Finding the strain along [0001] under uniaxial stress at which AlAgO2 (P6_3/mmc) reaches a target maximum zone-centre phonon frequency without LO shift

To find the strain along [0001] under uniaxial stress at which the maximum zone-centre phonon frequency without LO shift of AlAgO2 (P6_3/mmc) is 785 cm⁻¹, within 1 cm⁻¹, I ran a series of calculations with PBEsol+D3(BJ) in the unnamed code. Runs are possible only at 0, +1, +2 and +3 %, so that is the set of settings to choose from.

My starting point was 0 %, and the result there was 800 cm⁻¹. With the first run at the very end of the range and its value too high, there was just one direction left to go. +2 % came next and gave 785 cm⁻¹. Since this lies within the tolerance, the search was complete after two runs.